## Status of the search among films that contain chromium for a wanted maximum atomic spin moment

This search covers 10 films that contain chromium. The target is a maximum atomic spin moment of 3.03 μB, with a tolerance of 0.06 μB, and I calculate the candidates singly with PBEsol in Quantum ESPRESSO.

Before choosing, I collected the mean nearest-neighbour distance of each candidate from earlier calculations, as shown in the following table.

| candidate | crystal structure | film | mean nearest-neighbour distance (Å) |
|---|---|---|---|
| Li2CrF6(100) | P4_2/mnm | 9.1 Å | 1.81 |
| NbCrO4(100) | I-4m2 | 7.7 Å | 1.90 |
| HfTiCrN3(110) | I4mm | 8.6 Å | 2.02 |
| TaCrC2(10-10) | R-3m | 5.3 Å | 1.93 |
| VCrO4(110) | Cmcm | 13.8 Å | 1.74 |
| CrPtTe2(11-20) | P-3m1 | 8.4 Å | 2.67 |
| CrF2(010) | P2_1/c | 11.6 Å | 1.96 |
| CrPdSiSb(10-10) | – | 7 Å, Si at the surface | 2.52 |
| TiCrSb2(11-20) | P-3m1 | 8.1 Å | 2.68 |
| ZrCrN2(110) | P4/mmm | 6.6 Å | 2.13 |

Earlier results for films that contain chromium indicate that the maximum atomic spin moment tends to be larger when the mean nearest-neighbour distance is larger, so I chose candidates with this in mind. First I calculated HfTiCrN3(110), and the maximum atomic spin moment is 2.59 μB. The value is below the target. I therefore chose ZrCrN2(110), with its larger mean nearest-neighbour distance of 2.13 Å, and got 2.52 μB. Against the rule of thumb, ZrCrN2(110) took the result further from the target. The mean nearest-neighbour distance is clearly not the only factor, and the search goes on. Since the result is too low, I moved to CrPdSiSb(10-10), whose mean nearest-neighbour distance is larger at 2.52 Å. The result is 2.93 μB. Drawing a straight line through the two latest results suggests a mean nearest-neighbour distance of roughly 2.62 Å. The closest remaining crystal is CrPtTe2(11-20), at 2.67 Å, which yields 3.03 μB. I therefore ended the search here, since this is the crystal I set out to find.